For Al4C3 (R-3m), the shear strain between [1-100] and [11-20] that gives a minimum direct gap of 2.854 eV, within 0.007 eV, is sought with HSE06 calculations in VASP. Runs can be made at 0, +1.2, +2.4 and +3.6 % and at no other settings.

At 0 %, the result is 2.936 eV. The first run used the extreme setting and gave a value that is too high, so only settings on one side remain. The next is +1.2 %, which gives 2.899 eV. The last two runs, joined by a straight line, point to about +2.7 %. +2.4 % is the closest available and gives 2.854 eV. This is within tolerance of the target, 2.854 eV, and the search ends after three runs.